## Finding the share of S replaced by Te that gives CaS (rock salt) a chosen density

For CaS (rock salt), we look for the share of S replaced by Te that gives a density of 2.556 g/cm³ within 0.090 g/cm³. The density is calculated with SCAN, using VASP. For this question, the set of allowed settings is fixed: 0, 25, 50, 75 and 100 %.

At 75 %, the first run gives 3.950 g/cm³. Too high. A single run does not say which way to change the setting, so the next run is at 100 %. It gives 4.309 g/cm³. The last step went the wrong way. The next run is on the other side, at 50 %. It gives 3.559 g/cm³. The target is not yet reached, but the direction is correct. The next setting is 25 %, which gives 3.136 g/cm³. That was a step in the right direction, though not far enough. At 0 %, further on, the result is 2.598 g/cm³. This result is within the tolerance, and the search ends after five runs.